Which pressure gives Cs2CuAsBr6 (P4/mmm) a lattice parameter a of 5.1958 Å, to within 0.0100 Å? PBEsol runs in VASP settle this. Runs are possible only at the following settings: 0, 1.5, 3 and 6 GPa.

The first run, at 0 GPa, gives 5.2508 Å. The result so far is too high. As pressure usually shortens the lattice parameters, the search moves to 3 GPa, which yields 5.1468 Å.

A straight line through the last two runs reaches the target at about 1.6 GPa. The nearest available setting is 1.5 GPa, which gives 5.1981 Å. This matches the target of 5.1958 Å within the tolerance, so the search ends after three runs.